### The density of crystals of space group P4/mmm and the search for a set value

Among 13 crystals of space group P4/mmm, we look for a density of 8.580 g/cm³. A deviation of up to 0.500 g/cm³ is accepted. Candidates are calculated one by one with PBEsol, using Quantum ESPRESSO.

The table below gives the mean atomic mass of all candidates. These values are known beforehand.

| candidate | mean atomic mass (u) |
|---|---|
| NaSr2AuO4 | 57 |
| ZrNbPb2O6 | 69 |
| Ti2MnFe | 52 |
| TaCo2Ir | 123 |
| Cu5Pt | 85 |
| Mn2Ni5Pt | 75 |
| InPd5As | 103 |
| LiInO | 46 |
| CaHf2PbO6 | 70 |
| SrCaPb2O6 | 64 |
| InHF2 | 38 |
| KNaI2 | 79 |
| PtW | 189 |

Among crystals of space group P4/mmm, earlier results link mean atomic mass and density: those with a higher mean atomic mass mostly have a higher density. This helps us pick.

We calculate SrCaPb2O6 first. It gives 7.116 g/cm³. Since the result is too low, we choose a crystal with a higher mean atomic mass. This is Mn2Ni5Pt, at 75 u. Its result is 10.841 g/cm³. A straight line through the last two results reaches the target at a mean atomic mass near 68 u. The closest candidate still left is ZrNbPb2O6 (69 u), which gives 8.421 g/cm³. So the search ends with this crystal, close enough to 8.580 g/cm³.